Density of Ni3IrSi3Ge (Pm) as a function of biaxial strain in the (001) plane

At which biaxial strain in the (001) plane does the density of Ni3IrSi3Ge (Pm) reach 8.36 g/cm³, within 0.01 g/cm³? We answer this with calculations using PET-MAD-S 1.6 in UPET. The available settings are -1.5, -0.75, 0, +0.75 and +1.5 %. Values between them cannot be run.

The first run, at 0 %, gives 8.42 g/cm³. At this point the result is too high. It is known that stretching a crystal usually lowers its density. Applying this, the next setting is +0.75 %, and the run gives 8.36 g/cm³. This lies within the tolerance around the target, and the search is complete after two runs.